The aim is to find the strain along [100] under uniaxial stress at which the maximum zone-centre phonon frequency without LO shift of SiGeO4 (Cmmm) reaches 873.5 cm⁻¹, within 2.0 cm⁻¹. This is determined by calculations with PBE in the unnamed code. Calculations are available only at the following settings: -2.4, -1.2, 0, +1.2 and +2.4 %.

At 0 %, the starting point, the calculation returns 846.0 cm⁻¹. Being below the target, this result calls for a second run to show the direction of change. At +1.2 %, the value is 837.0 cm⁻¹. A linear estimate based on the last two results places the target near −3.7 %. The run is made at the closest available setting, −2.4 %, and yields 873.1 cm⁻¹. As this lies within the tolerance, the search terminates here.